## Which of the films with (110) faces meets a target electron affinity

This search uses PBE+D4 in CP2K to calculate the electron affinity of 10 films with (110) faces, one at a time, until one comes to 1.329 eV within 0.100 eV.

Each candidate's band gap is available from earlier work, summarised here:

```
candidate,crystal structure,film,band gap (eV)
In5P3N2(110),–,"10 Å, N at the surface",0.2
SrH2(110),fluorite,10.4 Å,1.4
RbH(110),rock salt,4.2 Å,2.3
KCl(110),CsCl type,8.1 Å,4.1
CdSe(110),zinc blende,4.3 Å,2.0
Cd3TeSe2(110),–,"13 Å, Te at the surface",0.9
Cd3Se2S(110),–,"13 Å, S at the surface",1.1
In5As2P3(110),–,"10 Å, As at the surface",0.9
LiH(110),rock salt,12.6 Å,3.1
GaP(110),zinc blende,5.8 Å,0.4
```

Earlier results for films with (110) faces show that those with a larger band gap mostly have a smaller electron affinity, which helps guide the choice.

We start with CdSe(110). Its electron affinity comes out at 3.835 eV. Too high, so the next pick has a larger band gap. That is KCl(110), at 4.1 eV, and it comes out at 1.269 eV. This is the crystal we were looking for, found after two runs.